### Finding the pressure at which CoMo2 (fluorite) reaches a target lattice parameter a

Which pressure gives CoMo2 (fluorite) a lattice parameter a of 5.62 Å? We accept results within 0.01 Å. The calculations use CP2K 2026.2 with rev-vdW-DF2. The available settings are 0, 4, 8 and 16 GPa. Runs at any other setting are not possible.

At 8 GPa, the first run gives 5.64 Å.

From physics we know that pressure usually shortens the lattice parameters. The current value is too high, so we move to 16 GPa. The result is 5.59 Å.

There is no setting between 8 GPa and 16 GPa. The target, 5.62 Å, falls between their results, but neither is close enough. The best we can do is 8 GPa, which gives 5.64 Å. If the value changed linearly between the two, it would reach the target at about 11.2 GPa.